**Target shear modulus among crystals of space group I-4**

Which of 11 crystals of space group I-4 has a shear modulus of 103.19 GPa, within 3.00 GPa? The shear modulus is calculated with PBEsol in the unnamed plane-wave code, one candidate at a time. Each candidate's volume per atom, taken from earlier calculations, is listed below.

```
candidate    volume per atom (Å³)
LiAl2AgS4                  20.104
Cu2SiSnP4                  19.028
ScPO4                      21.652
ZrZnCu2Se4                 22.479
Ag2AsPN4                   11.734
Hf2SiGeO8                   9.983
CuAgHgSiTe4                28.861
ZrHfSiGeO8                 10.037
LiAgB2Se4                  18.014
MgGa2Se4                   24.948
Zn2GaPN4                   10.553
```

For crystals of space group I-4, earlier results link a larger volume per atom mostly to a lower shear modulus. The next candidate is picked accordingly.

First: ScPO4, giving 15.56 GPa. The result is too low. Hf2SiGeO8, with the smaller volume per atom of 9.983 Å³, follows and gives 100.68 GPa. So this crystal is the one sought.